**Picking a crystal with a given minimum direct gap from crystals that contain germanium**

Using r2SCAN in VASP, we calculate the minimum direct gap of 11 crystals that contain germanium one by one until one comes within 0.1 eV of 0.6 eV.

For each candidate, the mean nearest-neighbour distance is already known from earlier calculations:

```
candidate  structure  mean nearest-neighbour distance (Å)
RbGeI3           R3m                                3.009
Ti2SiGeO8      I-4m2                                1.729
Hf3GeO8         Pmmm                                2.007
GeSnN2          Ima2                                1.954
MgGeP2         P-4m2                                2.394
GeSnTe2           Cm                                2.880
Ti3SiGe4        P3m1                                2.473
MgGeO3           R32                                1.927
K2GeSnI6          Pm                                2.977
Si5GeN8           Cc                                1.734
ZrGe3O8         Immm                                1.909
```

The choice is guided by a trend seen in earlier results for crystals that contain germanium: the ones with a larger mean nearest-neighbour distance mostly have a smaller minimum direct gap.

First up is Ti3SiGe4, with a minimum direct gap of 0.3 eV. That is too low. The next candidate, Hf3GeO8, has a smaller mean nearest-neighbour distance (2.007 Å) and gives 2.2 eV. A linear estimate based on the last two results lands at a mean nearest-neighbour distance of about 2.399 Å. The nearest remaining candidate, MgGeP2 (2.394 Å), gives 0.6 eV. So this crystal matches within the tolerance, and the search stops here.